The search seeks, among 12 crystals that contain aluminium, one with a formation energy of −1.63 eV/atom to within 0.08 eV/atom, calculating each candidate in turn with PBE in Quantum ESPRESSO 7.5.

The table lists the volume per atom of each candidate as obtained in earlier calculations.

```
candidate    structure  volume per atom (Å³)
YSc2Al2GaN6         C2                10.937
Al5As2P3          Imm2                21.886
AlBN2            P-6m2                10.222
TiAl2Rh           R-3m                15.600
AlGa2As2P         Imm2                22.680
Zr4Al2CN         P-3m1                16.947
Al2AsP           P-4m2                22.159
Al2In2Sb3N        Cmm2                26.538
Sc8AlInN10         P-1                11.360
Mn2AlGa2          Cmmm                14.310
Zn2Al3GaO8          Cm                10.380
AlGa3O6             R3                 9.746
```

Among crystals that contain aluminium, a larger volume per atom has mostly gone with a higher formation energy in earlier results. The choice of candidates follows this rule. Calculation begins with TiAl2Rh, whose formation energy is −0.43 eV/atom. Too high, so the search turns to a smaller volume per atom, choosing AlGa3O6 (9.746 Å³), which gives −2.08 eV/atom. The last two results, joined by a straight line, point to a volume per atom near 11.343 Å³. Among those left, Sc8AlInN10 at 11.360 Å³ is closest, and it gives −1.58 eV/atom. This meets the target of −1.63 eV/atom within the tolerance, so the crystal is the one looked for.